# Tuning the band gap of BaAlGeH (P3m1) by biaxial strain in the (0001) plane

My aim in this section is to find the biaxial strain in the (0001) plane at which BaAlGeH (P3m1) attains a band gap of 0.731 eV, to within 0.009 eV. The calculations were done with PBEsol, using VASP. Calculations are available only at the following settings: -2, -1, 0, +1 and +2 %.

At −2 %, the starting point, the result is 0.769 eV. I began at one end of the range of settings, and the result there was too high. All remaining candidates lie on the opposite side, so the second run uses 0 %. It gives 0.669 eV. A straight line through the last two runs reaches the target at about −1.2 %. The nearest available setting is −1 %, and there I obtain 0.731 eV. This lies within the tolerance of the target, so I end the search here, after three runs.